Calculations with LDA in GPAW serve to find the pressure that brings the minimum direct gap of ZnCd4HgS6 (Cm) to 0.584 eV, to within 0.007 eV. Geometries come from a separate, earlier relaxation with PBE. Calculations are available only at 0, 1, 2, 3 and 4 GPa, so the answer must be chosen from these settings.

In the first run, at 0 GPa, the value obtained is 0.546 eV.
The value from the first run, made at a limiting setting, falls below the target. The search therefore continues on the only side left, where 2 GPa gives 0.617 eV.
A straight line through the last two runs reaches the target near 1.1 GPa. The nearest available setting, 1 GPa, gives 0.583 eV.
With this result inside the tolerance, the search stops.